The aim is to find the thickness of a film with (11-20) faces at which the surface energy of ScV2BrN2 (P-6m2) equals 0.486 J/m² to within 0.009 J/m². Calculations were performed with PBE in VASP 6.6.1. Calculations are available only at 4.7, 6.2, 7.8 and 9.4 Å.

The search starts at 7.8 Å, with a result of 0.576 J/m². Too high. With only one run, the direction is unknown, so 6.2 Å was tried next. The result is 0.603 J/m².

The value departed further from the target. The next run was therefore made at 9.4 Å, on the other side, and yields 0.481 J/m². This is within the tolerance, and the search ends after three runs.